The aim is to find, among 9 crystals that contain manganese, a crystal whose transverse speed of sound is 2.924 km/s within 0.009 km/s. Each candidate is calculated in turn with MACE-MPA-0 in MACE. The mean nearest-neighbour distance of each candidate is known from earlier calculations. The values are listed below.

<table>
<tr><th>candidate</th><th>mean nearest-neighbour distance (Å)</th></tr>
<tr><td>MnNi6Pt (P4/mmm)</td><td>2.5326</td></tr>
<tr><td>MnCoSn2 (P2/m)</td><td>2.6338</td></tr>
<tr><td>Li2MnCl4 (I4/mmm)</td><td>2.5414</td></tr>
<tr><td>TiMnAsP (P3m1)</td><td>2.4474</td></tr>
<tr><td>VMnAs2 (P-3m1)</td><td>2.5008</td></tr>
<tr><td>NaMnF3 (cubic perovskite)</td><td>2.2796</td></tr>
<tr><td>MnFe3Ni5Pt3 (Pmmm)</td><td>2.5364</td></tr>
<tr><td>Mn2CoNiSb2 (R3m)</td><td>2.5356</td></tr>
<tr><td>Mn2Fe3Ni4Pt (P4mm)</td><td>2.5400</td></tr>
</table>

Among crystals that contain manganese, a larger mean nearest-neighbour distance mostly goes with a lower transverse speed of sound. This is known from earlier results. We use it to choose the next candidate. Starting with MnNi6Pt, the result is 2.951 km/s. Too high a result calls for a larger mean nearest-neighbour distance. The candidate Li2MnCl4, at 2.5414 Å, gives 2.924 km/s. This crystal meets the target within the tolerance. The search is complete.